## Lattice parameter c of InBr (Cmcm) as a function of pressure

Calculations with r2SCAN in GPAW 26.7.0 were used to determine the pressure at which the lattice parameter c of InBr (Cmcm) reaches 4.461 Å, within 0.010 Å. No settings other than 0, 1.5, 3 and 4.5 GPa were considered in the calculations.

The value obtained in the first run, at 3 GPa, is 4.396 Å. The next run used 0 GPa, which gave 4.559 Å. This setting was chosen on the side indicated by physics, since pressure usually shortens the lattice parameters and the preceding value was too low. The last two runs, joined by a straight line, place the target at about 1.8 GPa. At 1.5 GPa, the nearest setting available, 4.461 Å is obtained. The target 4.461 Å is thereby reached within the tolerance, and no further runs were made.